We have 11 crystals of two elements. We want one whose volume per atom is 21.8 Å³, give or take 0.8 Å³. The volume per atom comes from vdW-DF2 calculations in VASP, one crystal after another. Each candidate has a known mean atomic mass, as follows:

```
candidate     structure  mean atomic mass (u)
TiO2           P4_2/mnm                    27
YSb           rock salt                   105
Mg3Sb2            P-3m1                    63
CaCl2            rutile                    37
SiC              P6_3mc                    20
GaP            wurtzite                    50
ScS           rock salt                    39
Li2Se      antifluorite                    31
ScAl3        Cu3Au type                    31
SnO2             rutile                    50
BN                  R3m                    12
```

We use a trend from earlier results. In crystals of two elements, the volume per atom is mostly larger when the mean atomic mass is higher.

We start with Mg3Sb2. The result is 28.4 Å³. Too high. We move to a lower mean atomic mass and pick ScS, whose mean atomic mass is 39 u. This gives 19.1 Å³. Too low. We move to a higher mean atomic mass and pick GaP, whose mean atomic mass is 50 u. This gives 22.3 Å³. That matches the target. The search stops here.